At which pressure does the volume per atom of Si (diamond) come to 19.8 Å³, within 0.1 Å³? I used PBEsol calculations in VASP 6.6.1 to find out. My runs can be set up at 0, 1.5, 3, 4.5 and 6 GPa and nowhere else.

At 0 GPa, the first run gives 20.1 Å³. So far the value is too high. Since pressure lowers the volume per atom, I moved to 1.5 GPa, which gives 19.8 Å³. I accepted this value, since it lies within the tolerance, and made no further runs.